### Search among films that contain magnesium for a target ionisation energy

Target: an ionisation energy of 5.915 eV, within 0.100 eV. Candidates: 14 films that contain magnesium. Method: LAK in VASP 6.6.1, one candidate per run. The geometries had been relaxed with PBE before the present calculations. Previous calculations provide the following band gap for the candidates.

```
candidate        crystal structure                     film  band gap (eV)
MgPbO2(100)                 P4/nmm                    9.6 Å           1.55
MgSn2O3(010)                P2_1/m                    4.0 Å           2.83
MgCdTe2(11-20)                 R3m                    4.6 Å           2.76
Mg2TiGeO6(0001)                  –   9 Å, Ge at the surface           3.95
Mg4CdSe5(11-20)                R3m                    6.4 Å           2.88
Mg2TiSiO6(0001)                  –   9 Å, Si at the surface           4.01
MgSiN2(11-20)                 P3m1                    9.3 Å           2.18
MgTe(10-10)                      –  12 Å, Te at the surface           3.12
Mg3Te2Se(10-10)                  –  12 Å, Se at the surface           3.14
MgTiO3(0001)                     –   9 Å, Ti at the surface           2.72
Mg2AsI(11-20)                  R3m                    8.8 Å           1.88
MgGeN2(100)                 Pna2_1                   13.9 Å           1.75
MgV2O6(010)                   C2/m                    3.5 Å           2.80
MgCdSeS(11-20)                 R3m                    8.4 Å           2.83
```

Earlier results for films that contain magnesium show that those with a larger band gap mostly have a higher ionisation energy. This guides the choice of candidates.

For Mg2TiSiO6(0001), the first candidate, the ionisation energy is 7.678 eV.

The value is too high. The candidate MgV2O6(010) has a smaller band gap, 2.80 eV, and its result is 7.766 eV.

With MgV2O6(010), the value moved away from the target instead of toward it. The band gap is only a rough guide. The search proceeds. Since the value is above the target, the search moves to a smaller band gap. MgPbO2(100), at 1.55 eV, yields 5.149 eV.

Fitting a straight line to the last two points places the target near a band gap of 1.92 eV. Mg2AsI(11-20), with 1.88 eV, is nearest among those left and yields 5.298 eV.

The value is too low. The candidate MgSiN2(11-20) has a larger band gap, 2.18 eV, and its result is 4.946 eV.

MgSiN2(11-20) moved the value away from the target. The band gap is therefore not the only factor, and the search continues. Since the value is below the target, the search moves to a larger band gap. MgCdTe2(11-20), at 2.76 eV, yields 5.875 eV.

This crystal is the one sought, and the search stops after six runs.